Using PBE in GPAW, we calculated the minimum direct gap for one candidate at a time in order to find which of 12 crystals that contain sulfur reaches 0.521 eV within 0.090 eV. Structural relaxation had been performed separately, using r2SCAN, before the properties were calculated.

The candidates and their known mean atomic masses are listed in the table below.

```
candidate	structure	mean atomic mass (u)
Mg2SeS	P3m1	39.9
Sc2BeP2S	P-6m2	32.2
Pb6TeSe3S2	P2	139.3
TlBiS2	R-3m	119.4
AgGaS2	I-42d	60.4
BeAl2P2S	P-6m2	26.2
Cd5SeS4	Cm	76.9
MgPbS2	Pmmn	73.9
Cd3Pb3SeS5	P3m1	99.8
Ge2TeS	R-3m	76.2
Na3SbS4	I-43m	39.9
Mg2SO	P4/mmm	24.2
```

For crystals that contain sulfur, previous calculations indicate that those with a higher mean atomic mass mostly have a smaller minimum direct gap, and the next candidate was chosen on this basis.

The initial candidate was Mg2SeS, whose minimum direct gap came out at 2.717 eV. Since the value was too high, Pb6TeSe3S2 was calculated next, its mean atomic mass of 139.3 u being higher. The result was 0.515 eV. This crystal thus satisfies the target of 0.521 eV and concludes the search.